Search over biaxial strain in the (001) plane for the target band gap of AlGaIn2P4 (P-4m2)

This memo records a search for the biaxial strain in the (001) plane at which AlGaIn2P4 (P-4m2) has a band gap of 1.92 eV, within 0.01 eV, using G0W0@PBE in VASP 6.6.1. Structures: relaxed in advance with r2SCAN, not with the method used for these values. Calculations can be carried out for -1, -0.5, 0, +0.5 and +1 % only, and at no other setting.

Run 1 at 0 %: 1.97 eV. Since the result exceeds the target and a single point gives no direction, a probe at -0.5 % follows. It returns 1.99 eV. Drawing a straight line through the last two points puts the target near +1.25 %. The run at +1 %, the closest available setting, gives 1.92 eV. This is within tolerance of the target, and the search ends.